### Dependence of the mean nearest-neighbour distance of WMo2TeSeS4 (single layer) on the biaxial strain in its plane

For WMo2TeSeS4 (single layer), the biaxial strain in its plane is varied until the calculated mean nearest-neighbour distance equals 2.4238 Å within 0.0010 Å. All runs use PBEsol in VASP. Calculations are available only at the settings -3, -1.5, 0, +1.5 and +3 %.

A first calculation at 0 % gives a value of 2.4352 Å. The value so far is too high. Since stretching a crystal usually moves its atoms apart, the next run used -3 %, which gave 2.4197 Å.

The runs at -3 % and 0 % enclose the target, so -1.5 %, which lies between them, is tried next and gives 2.4271 Å. Between the neighbouring settings -3 % and -1.5 %, the result passes the target of 2.4238 Å, but neither setting gives a value within the tolerance. The closest result, 2.4271 Å, belongs to -1.5 %. A linear estimate between the two puts the target at about -2.2 %.